Finding the biaxial strain in the (0001) plane that gives Sc2GaInO6 (R3) a chosen density

Our task is to find the biaxial strain in the (0001) plane at which Sc2GaInO6 (R3) has a density of 5.30 g/cm³, within 0.01 g/cm³. Calculations with PBEsol, run in VASP 6.6.1, will answer it. We can carry out runs at 0, +0.5, +1 and +1.5 % and at no other settings.

The search opens with a run at 0 %, which gives 5.38 g/cm³.

So far the value is too high. Physics gives a clear hint here: stretching a crystal usually lowers its density. Following that hint, we move to +1 % and obtain 5.33 g/cm³.

Drawing a straight line through the last two results, we expect the target at roughly +1.60 %. We run at +1.5 %, the closest available setting, and obtain 5.30 g/cm³.

This is within the tolerance, and the search ends here after three runs.